One at a time, candidates from 13 crystals of three elements are calculated with LDA in CP2K 2026.2 until one shows a minimum direct gap of 2.7 eV, within 0.1 eV. From earlier calculations, the formation energies of the candidates are as follows.

| candidate | formation energy (eV/atom) |
|---|---|
| ScSbSe3 (R3m) | -0.98 |
| InAlN2 (Pmma) | -0.40 |
| MgZnO2 (Cmmm) | -2.15 |
| Mg3HgF8 (Pmmm) | -3.05 |
| Ga3InP4 (P-43m) | -0.36 |
| YPO4 (I4_1/amd) | -3.36 |
| AgGaS2 (P3m1) | -0.51 |
| Ge3Sb2O9 (P6_3/m) | -1.71 |
| MgZn2O3 (P6_3mc) | -2.01 |
| MgZnTe2 (P-4m2) | -0.60 |
| Ge2CO6 (C2) | -1.66 |
| ScB2N3 (P6_3/mcm) | -1.25 |
| AlPS4 (P222) | -0.67 |

Among crystals of three elements, a higher formation energy has mostly gone together with a smaller minimum direct gap in earlier results, and the choice of candidates follows this trend.

The calculation for the first candidate, ScB2N3, yields 1.3 eV. To raise the value, a crystal with a lower formation energy is needed. MgZnO2, with -2.15 eV/atom, gives 1.8 eV. This is too low, so a crystal with a lower formation energy comes next: Mg3HgF8, with a formation energy of -3.05 eV/atom. It gives 2.8 eV. This crystal is therefore the one sought, and the search ends.